The aim is to find the share of Hf replaced by Ti at which the lattice parameter c of HfSe2 (Pca2_1) reaches 6.3607 Å, within 0.0100 Å, using HSE06 calculations in VASP. At present, the calculations can be carried out at 0, 25, 50, 75 and 100 % only.

Starting at 75 %, the calculation gives 6.2249 Å.

As the value is below the target and the direction is not yet known, a run at 25 % follows. The result is 6.3671 Å.

This lies within the tolerance, so the search ends here.

Exactly 6.3607 Å would correspond to about 27.3 %, interpolated between the runs.